### Exercise: setting the mean nearest-neighbour distance of GaInN2 (P3m1) by changing the thickness of a film with (11-20) faces

We want to know at which thickness of a film with (11-20) faces the mean nearest-neighbour distance of GaInN2 (P3m1) comes to 1.9356 Å, allowing 0.0010 Å either way. PET-MAD-S 1.6 calculations in UPET will tell us. Keep in mind that runs exist for 5, 6.7, 8.4 and 10.1 Å only.

Our first run is at 8.4 Å. The result is 1.9563 Å. The value lies above the target, and one run alone does not show the direction. So we also calculate at 6.7 Å and get 1.9396 Å. The last step went the right way but not far enough, so we go on to 5 Å. It gives 1.9354 Å. The result is within the tolerance, and the search is finished after three runs.